This search concerns ZrTiZn2O6 (C2/m): which biaxial strain in the (001) plane brings its strain normal to the plane to 1.6 %, within 0.2 %? Each run is a calculation with PET-OMat-S in UPET. Runs can be carried out at the following settings only: -2, -1, +1 and +2 %.

The first run, at -1 %, gives 0.8 %.

It is known that a crystal that is stretched in a plane usually gets thinner across it. With the current value too low, this points to -2 % as the next setting, which gives 1.6 %. The target is 1.6 %, and this result falls within the tolerance. The search ends after two runs.